At which share of Ti replaced by Zr does the lattice parameter b of HfTi3O8 (C2/m) come to 6.1779 Å, within 0.0200 Å? I tried to answer this with AM05 calculations in VASP 6.6.1. Only the following settings could be computed: 0, 33.3, 66.7 and 100 %.

I began with 0 %, which gives 6.0280 Å.

Because I had started at an extreme setting and fallen short, there was only one direction left to go. I moved to 33.3 % and obtained 6.1749 Å. That result lies within the tolerance, so two runs were all it took.